Which of 9 crystals that contain tantalum has a density of states near the Fermi level of 0.23 states/eV per atom, within 0.02 states/eV per atom? We calculate the density of states near the Fermi level one candidate at a time with LDA in GPAW 26.7.0. Before the calculations, the structures were relaxed with r2SCAN. For all candidates, the mean atomic mass is known in advance:

| candidate | mean atomic mass (u) |
|---|---|
| ZrTa2C3 (P-3m1) | 81.53 |
| TaNb (Cmmm) | 136.93 |
| TaWC2 (P3m1) | 97.20 |
| TaVN2 (P-6m2) | 64.98 |
| HfTaSi (P4/nmm) | 129.17 |
| LiTa2AgS6 (Cmmm) | 66.91 |
| TaW3C2N2 (Cm) | 98.06 |
| Zr2Ta2VN5 (P-6m2) | 66.53 |
| TaNi3 (Pmmn) | 89.26 |

Earlier results show a trend for crystals that contain tantalum. A higher mean atomic mass usually comes with a higher density of states near the Fermi level. We choose candidates with this in mind.

For TaVN2, the first candidate, the density of states near the Fermi level is 0.11 states/eV per atom. Below target. LiTa2AgS6 has a higher mean atomic mass, 66.91 u, and gives 0.23 states/eV per atom. This crystal fits, and the search is done after two runs.